## Step by step: reaching a chosen band gap in GaAlN2 (Pmn2_1) by changing the biaxial strain in the (100) plane

At which biaxial strain in the (100) plane does the band gap of GaAlN2 (Pmn2_1) reach 2.9 eV, within 0.1 eV? We answer this with calculations using PBEsol in Quantum ESPRESSO. Runs are available at -3, -1.5, 0, +1.5 and +3 % and at no other settings.

The first run, at +1.5 %, gives 2.6 eV. This falls short of the target. To find out which way to move, we make a second run at 0 %, which gives 2.9 eV. We are now close enough to the target of 2.9 eV, and the search is complete after two runs.